## Solution: choosing the biaxial strain in the (0001) plane that gives AlBAs2 (R3m) its wanted density

Problem: at which biaxial strain in the (0001) plane does the density of AlBAs2 (R3m) reach 4.261 g/cm³, within 0.010 g/cm³? Calculations with LDA in CP2K 2026.2 answer this. Only the following settings are available: -2, -1, 0, +1 and +2 %.

Run one is made at 0 % and gives 4.406 g/cm³. So far the result is too high, and stretching a crystal usually lowers its density. This points to +1 % as the next setting. It gives 4.336 g/cm³. Drawing a straight line through the last two results puts the target at about +2.1 %, so +2 % is run next and gives 4.267 g/cm³. Since this lies within the tolerance of the target value, no further runs are needed.